Among 9 crystals of space group Cc, we want one with a band gap of 1.808 eV, accepting a deviation of up to 0.100 eV. The candidates are run one by one with HSE06 in VASP. Before these calculations, the structures had already been relaxed with PBEsol. The candidates and their known mean atomic mass are listed in the table.

```json
[
  {"candidate": "Cd4Te3Se", "mean atomic mass (u)": 113.93},
  {"candidate": "ZrSnTe2S2", "mean atomic mass (u)": 88.21},
  {"candidate": "Ga2S3", "mean atomic mass (u)": 47.13},
  {"candidate": "In2S3", "mean atomic mass (u)": 65.16},
  {"candidate": "BiSbS3", "mean atomic mass (u)": 85.38},
  {"candidate": "GaCuTeSe", "mean atomic mass (u)": 84.96},
  {"candidate": "Al2S3", "mean atomic mass (u)": 30.03},
  {"candidate": "TiSiN2O", "mean atomic mass (u)": 23.99},
  {"candidate": "Cd2PbS3", "mean atomic mass (u)": 88.03}
]
```

For crystals of space group Cc, previous results suggest that the mean atomic mass and the band gap tend to move in opposite directions: a higher mean atomic mass mostly means a smaller band gap. The search makes use of this.

1. For the first candidate, Al2S3, the result is 3.999 eV.
2. Too high. We therefore moved to a higher mean atomic mass and took GaCuTeSe, with 84.96 u. It yields 1.296 eV.
3. From a linear estimate through the last two points, the target corresponds to a mean atomic mass near 74.56 u. The closest candidate left is In2S3, at 65.16 u, which yields 2.661 eV.

The search has ended without a match. Taken together, the results so far and the rule that guided the search place the wanted crystal at mean atomic mass between 65.16 u and 84.96 u, but none of the untried candidates falls in that range. The nearest result came from GaCuTeSe, at 1.296 eV.